Finding the biaxial strain in the (001) plane at which KLaTi2O6 (I-42m) reaches a target minimum direct gap

We wanted to find the biaxial strain in the (001) plane at which the minimum direct gap of KLaTi2O6 (I-42m) came to 1.773 eV, within 0.020 eV, and answered this with PBEsol calculations in GPAW. Runs could be carried out only at -1.5, 0, +1.5 and +3 %, so the search was restricted to these settings.

A first run was made at 0 %. It gave 1.980 eV.

As the first value was too high and its trend unknown, a second run was made at +3 %, which gave 1.779 eV. This was within the tolerance of the target, and the search ended after two runs.